**SiGe3Sn2 (P3m1): finding the share of Sn replaced by In that gives the wanted lattice parameter a**

We want the lattice parameter a of SiGe3Sn2 (P3m1) to be 4.1935 Å, give or take 0.0009 Å. The setting we change is the share of Sn replaced by In. Each run is a MACE-MPA-0 calculation in MACE 0.3.16. The calculations can be done at 0, 5.56, 12.5 and 25 %. No other settings are available.

At 25 %, the first run gives 4.2107 Å. The first run sat at one end of the settings, and the value was too high. There is nowhere to go but the other way. So the next run uses 5.56 %, which gives 4.1975 Å. The last step helped but did not reach the target. We go further, to 0 %. It gives 4.1932 Å. That falls within the tolerance. We are done after three runs. For exactly 4.1935 Å, we would need about 0.39 %, by interpolation between the runs.